### A crystal with the chosen effective electron mass among crystals of three elements

I am looking for a crystal among 11 crystals of three elements whose effective electron mass is 0.28 mₑ, within 0.02 mₑ. Each candidate is calculated in turn with vdW-DF-C09 in SIESTA. Below, the candidates are listed with their minimum direct gap, taken from earlier calculations.

```
candidate,structure,minimum direct gap (eV)
BaSnO2,P4/nmm,2.13
Ge3Sn3N8,R3,0.82
ScAlN2,P4/mmm,0.64
HfPtS4,P2/m,0.79
LiBiS2,Amm2,1.36
Zn3TeSe2,I-4m2,1.03
CdZnS2,P3m1,1.35
BaTiO3,Amm2,2.29
LuGaO3,cubic perovskite,3.74
Cd4HgSe5,Cm,0.30
Tl2MoO6,P-31m,0.93
```

The choice is guided by earlier results for crystals of three elements. In these, crystals with a larger minimum direct gap mostly also have a larger effective electron mass.

1. The calculation for BaSnO2, the first candidate, gives 1.03 mₑ.
2. Too high, so I pick ScAlN2, whose minimum direct gap is smaller at 0.64 eV. Its result is 0.22 mₑ.
3. A linear estimate from the last two results gives a minimum direct gap of about 0.75 eV. The closest remaining candidate is HfPtS4 (0.79 eV). Its result is 0.43 mₑ.

Summary after three runs: the search found no crystal. With 0.28 mₑ as the target, the search rule and the results in hand place the wanted minimum direct gap between 0.64 eV and 0.79 eV, and no remaining candidate has a value there. The closest result was 0.22 mₑ, for ScAlN2.